Among 13 crystals of space group P2, one with a density of 4.377 g/cm³, within 0.090 g/cm³, is sought. Calculations use PBE+D3(BJ) in GPAW 26.7.0, one candidate per run.

The candidates, with their known mean atomic mass:

```
candidate   mean atomic mass (u)
TeSe5                      87.08
TiSnI8                    118.18
ZrHfBr4Cl4                 73.11
HfSnF8                     44.92
TaBiCl8                    67.35
TaAsCl8                    53.95
TaGaCl8                    53.43
ZrTiCl8                    42.27
TaSbCl8                    58.63
HfSnCl8                    58.08
HfTiBr8                    86.56
ZrHfBr8                    90.89
HfTiBr6Cl2                 77.67
```

For crystals of space group P2, earlier results link a higher mean atomic mass to a higher density in most cases. This trend guides which candidate comes next.

TaSbCl8 is calculated first and gives 3.401 g/cm³. HfTiBr6Cl2 follows, chosen for its higher mean atomic mass of 77.67 u. Result: 4.333 g/cm³. This is close enough to 4.377 g/cm³. The crystal sought has been found after two runs.